Search over share of Nb replaced by V for a target lattice parameter a in Nb4N5 (I4/m)

This section determines the share of Nb replaced by V at which Nb4N5 (I4/m) has a lattice parameter a of 6.488 Å, within 0.020 Å, using PBEsol in VASP 6.6.1. Runs are restricted to 0, 25, 50, 75 and 100 %, and no intermediate settings can be computed.

A first run at 0 % results in 6.826 Å. Because the opening run already used the outermost setting and came out too high, the search could move in one direction only. The next run used 25 %, with the result 6.726 Å. From a linear estimate through the last two runs, the target lies at about 85 %. The closest setting, 75 %, gives 6.479 Å. That is close enough to 6.488 Å, so the search stops after three runs.